Which of 9 crystals with the rock-salt structure has a linear thermal expansion coefficient at 300 K of 9.99 ×10⁻⁶/K, within 0.10 ×10⁻⁶/K? I calculate the linear thermal expansion coefficient at 300 K candidate by candidate with LDA in Quantum ESPRESSO.

Before starting, I collect the known Debye temperature of each candidate from earlier calculations in a table.

| candidate | elastic Debye temperature (K) |
|---|---|
| SrSe | 276 |
| BaSe | 219 |
| YS | 397 |
| ScS | 525 |
| BaO | 310 |
| PbTe | 193 |
| LaSe | 258 |
| ZnO | 515 |
| MgO | 957 |

I guide the choice by a trend seen in earlier results for crystals with the rock-salt structure: those with a higher Debye temperature mostly have a smaller linear thermal expansion coefficient at 300 K.

Run 1: BaSe, with a linear thermal expansion coefficient at 300 K of 12.68 ×10⁻⁶/K.

Since the result exceeds the target, I choose ScS, with a higher Debye temperature of 525 K. It yields 11.39 ×10⁻⁶/K.

Too high. The next candidate has a higher Debye temperature: MgO (957 K). The result is 9.99 ×10⁻⁶/K.

That matches the target of 9.99 ×10⁻⁶/K within the tolerance, and I stop after three runs.